Which of 12 films that contain arsenic has an ionisation energy of 4.472 eV, within 0.050 eV? The ionisation energy is calculated for one candidate at a time with PBE in VASP 6.6.1.

The mean nearest-neighbour distance of every candidate is known from earlier calculations and listed below.

```
candidate          crystal structure                    film  mean nearest-neighbour distance (Å)
PbSbAsO6(11-20)                 P312                  10.4 Å                               1.9283
Al4As3F3(010)                     Cm                   5.9 Å                               2.0677
AlIn4As3P2(11-20)                R3m                   6.4 Å                               2.5487
GaInAsN(11-20)                     –  8 Å, As at the surface                               2.0972
Tl2Ag2AsCl(100)               Pmn2_1                   9.2 Å                               2.6814
Al2GaSb2As(100)                 Imm2                   8.6 Å                               2.5456
Al2GaAsP2(11-20)                P3m1                   7.9 Å                               2.3694
AgBiAsI(11-20)                  P3m1                   4.3 Å                               2.5910
GaInAs2(11-20)                  P3m1                   6.3 Å                               2.5240
InAs(110)                zinc blende                  13.1 Å                               2.6625
Ga3SbAsP(11-20)                 P3m1                   6.2 Å                               2.4616
NaAlAsI(110)                    Fmmm                  11.7 Å                               2.6574
```

Earlier calculations on films that contain arsenic show mean nearest-neighbour distances and ionisation energies mostly moving in opposite directions: a larger mean nearest-neighbour distance tends to come with a lower ionisation energy. The search relies on this.

We begin with PbSbAsO6(11-20). Its ionisation energy comes out as 7.203 eV. The last result is above the target, so Tl2Ag2AsCl(100) follows, whose mean nearest-neighbour distance of 2.6814 Å is larger. It yields 4.257 eV. The last two results, joined by a straight line, point to a mean nearest-neighbour distance of roughly 2.6264 Å. Among those left, NaAlAsI(110) is closest at 2.6574 Å, and its result is 4.298 eV. This is too low, so the next candidate has a smaller mean nearest-neighbour distance: AgBiAsI(11-20), at 2.5910 Å. It gives 4.912 eV. The search is complete without a hit. Its guiding rule, applied to the results, places the mean nearest-neighbour distance of the wanted crystal between 2.5910 Å and 2.6574 Å. All untried candidates fall outside this window. The closest value, 4.298 eV, was found for NaAlAsI(110).